Calculations with PBE in VASP 6.6.1 were used to find the strain along [0001] under uniaxial stress that brings the uniaxial stress of MgZnO2 (P3m1) to -0.78 GPa within 0.20 GPa. Within this data set, the setting takes the values -1.6, -0.8, +0.8 and +1.6 % only.

The first run, at +0.8 %, gives 0.97 GPa.
Because more stretching needs more tensile stress and the present value is too high, setting -0.8 % was taken next. It gave -0.90 GPa.
This meets the target within the tolerance, so the search terminates.
The setting that would give exactly -0.78 GPa, interpolated between the runs, is about -0.697 %.